Among 9 point defects in crystals that contain tantalum, the aim is to find a crystal with a gap between filled and empty levels of 1.16 eV, within 0.06 eV. The calculations use r2SCAN in VASP 6.6.1 and treat one candidate at a time. The table below collects the change in volume per atom of the candidates, as found in earlier calculations.

```
candidate,crystal structure,defect,change in volume (%)
LaTaN2O,Fmmm,6.25% C,0.549
Ta3Nb2VAs3P3,C2,11.1% Ge,0.098
Ta2NbN3,R32,"Hf-doped, cell of 24 atoms",0.643
TaNb3Al4O16,Immm,"Sc-doped, cell of 24 atoms",3.805
K2TaNbO6,Fm-3m,"Ba-doped, cell of 40 atoms",1.008
Ta3NbO10,Cm,10% N,1.241
TaNbAs2,Imm2,11.1% Zr,0.810
TaNO,P2_1/c,"F-doped, cell of 24 atoms",0.578
Y2TaNbO8,P2,12.5% N,1.647
```

For point defects in crystals that contain tantalum, earlier results indicate that the change in volume per atom and the gap between filled and empty levels tend to rise together: a larger change in volume per atom mostly means a larger gap between filled and empty levels. The choice of candidates follows this.

The search starts with Hf-doped Ta2NbN3, which gives a gap between filled and empty levels of 0.00 eV. This is too low, so a crystal with a larger change in volume per atom is next: Sc-doped TaNb3Al4O16, whose change in volume per atom is 3.805 %. It gives 2.20 eV. According to a straight line through the last two results, a change in volume per atom of about 2.310 % should meet the target. The closest of the remaining crystals is Y2TaNbO8 with 12.5% N, with 1.647 %, which gives 0.72 eV. For reference, the change in volume per atom sought lies in the interval from 1.647 % to 3.805 %, as follows from the results so far and the rule used to choose candidates. The untried candidates all lie outside this interval. The search therefore closes without a match, and the closest computed value is 0.72 eV, for Y2TaNbO8 with 12.5% N.